### Matching a required Fermi velocity within crystals that contain hydrogen

This section searches 8 crystals that contain hydrogen for a Fermi velocity of 3.191 ×10⁵ m/s ± 0.200 ×10⁵ m/s. Calculations use revPBE in GPAW 26.7.0, one candidate at a time.

Mean atomic mass of the candidates, known in advance:

\begin{tabular}{lrr}
\hline
candidate & structure & mean atomic mass (u) \\
\hline
NiH & rock salt & 29.85 \\
NbH2 & fluorite & 31.64 \\
LuH2 & fluorite & 59.00 \\
PtH & rock salt & 98.04 \\
VH2 & fluorite & 17.65 \\
ZrH & P4\_2/mmc & 46.12 \\
TiH2 & fluorite & 16.63 \\
VH & rock salt & 25.98 \\
\hline
\end{tabular}

For crystals that contain hydrogen, earlier results indicate that the Fermi velocity is mostly higher where the mean atomic mass is higher. Candidates are selected accordingly. NiH is calculated first. Result: 3.982 ×10⁵ m/s. This is too high, so a crystal with a lower mean atomic mass is next: VH2, with 17.65 u. It gives 3.254 ×10⁵ m/s. The crystal sought has been found, after two runs.